## Searching among crystals that contain lead for a given effective electron mass

One at a time, 13 crystals that contain lead are calculated with PBEsol in VASP 6.6.1 until one has an effective electron mass of 0.728 mₑ, within 0.030 mₑ.

The band gap of the candidates, taken from earlier calculations, is listed below.

| candidate | structure | band gap (eV) |
|---|---|---|
| SrNb2Pb3O9 | P-3m1 | 2.579 |
| Hf2SnPbO6 | Amm2 | 1.675 |
| K4PbI6 | Pbam | 3.036 |
| PbTe | P6_3/mmc | 1.028 |
| HgPbTe2 | P6_3mc | 0.301 |
| ZrTiFe2Pb2Bi2O12 | C2 | 0.565 |
| CsPbBrCl2 | Pmn2_1 | 2.999 |
| Cd3PbS4 | R3m | 1.279 |
| SnPbOF2 | Pmmn | 1.988 |
| Cs2Pb2Br5Cl | Fmm2 | 1.685 |
| Cs4SnPb3Cl12 | Im-3m | 1.438 |
| ZrGePb2O6 | Amm2 | 2.394 |
| SrHf2PbO6 | Pmm2 | 3.422 |

Among crystals that contain lead, a larger band gap mostly goes with a larger effective electron mass, according to earlier results. The search uses this.

1. First comes Cs4SnPb3Cl12, which gives 0.229 mₑ.
2. Too low. Moving to a larger band gap, the next candidate is CsPbBrCl2 (2.999 eV), which yields 0.719 mₑ.

The search therefore ends here with the crystal sought.